### Tuning the band gap of Ba2HfTiO6 (P4mm) through the pressure

The aim of this part of the work was to locate the pressure for which the band gap of Ba2HfTiO6 (P4mm) equals 2.488 eV within a tolerance of 0.009 eV. The calculations were carried out with LDA in Quantum ESPRESSO. The structures entering the calculations were taken from an earlier relaxation with r2SCAN. Since runs are possible only at 0, 5, 10 and 20 GPa, the answer is restricted to these values.

The search started from 0 GPa, which gives a value of 2.396 eV. With the first run at the edge of the range giving too low a value, the search could continue in one direction only, and the run at 10 GPa then gave 2.492 eV. The result is thus within the tolerance, and the search concluded after two runs in total.